In this example we search among 10 crystals that contain sulfur. The goal is a minimum direct gap of 1.12 eV, within 0.03 eV. We run PBE calculations in CP2K, one candidate after another. The structures used here were not relaxed with the same method. They were relaxed beforehand with PBEsol.

Here are the candidates with their mean atomic mass. These values are known in advance.

```
candidate     structure  mean atomic mass (u)
AlAgS2             P3m1                 49.74
PtSnS4             Imma                 73.67
Zr2HfTiS8          Amm2                 55.44
Cs2S3            Cmc2_1                 72.40
VCu3S4            P-43m                 46.23
Mg3Sn3SeS5         P3m1                 55.69
ZnCd2S3              C2                 64.40
Pb5TeSe2S2         R-3m                138.57
ZnCd6Te6S            Cm                109.82
La3Y3TaNbS14         P1                 63.92
```

The mean atomic mass is a good guide here. For crystals that contain sulfur, earlier results show that a higher mean atomic mass mostly means a smaller minimum direct gap. We choose candidates with this in mind.

Our first choice is La3Y3TaNbS14. For it we obtain 1.03 eV. The target is higher than this. We move to a crystal with a lower mean atomic mass. That is Mg3Sn3SeS5, at 55.69 u. The result is 0.61 eV. The result for Mg3Sn3SeS5 moved away from the target. This goes against the rule of thumb. So the mean atomic mass is not all that counts. We continue the search. Since the value falls short of the target, the next candidate should have a lower mean atomic mass. This is AlAgS2, at 49.74 u, which yields 1.97 eV. By a straight line through the last two points, the target lies near 53.46 u in mean atomic mass. Zr2HfTiS8 (55.44 u) is nearest and gives 1.14 eV. This is the crystal we were looking for. The search stops here.